Setting the volume per atom of ScTaGa2As2 (F222) through the biaxial strain in the (100) plane

The question is at which biaxial strain in the (100) plane the volume per atom of ScTaGa2As2 (F222) reaches 16.861 Å³, within 0.020 Å³. It is answered by calculations with PBEsol in GPAW. At settings other than 0, +0.5, +1 and +1.5 %, no runs could be done.

A first run is made at 0 %. It gives 16.629 Å³. It is known that stretching a crystal usually gives it more volume. With the current value too low, the search therefore moves to +0.5 %, where the result is 16.745 Å³. A straight line through the last two runs reaches the target at about +1.00 %. The nearest available setting is +1 %, which gives 16.862 Å³. This lies within the tolerance, and the search ends after three runs.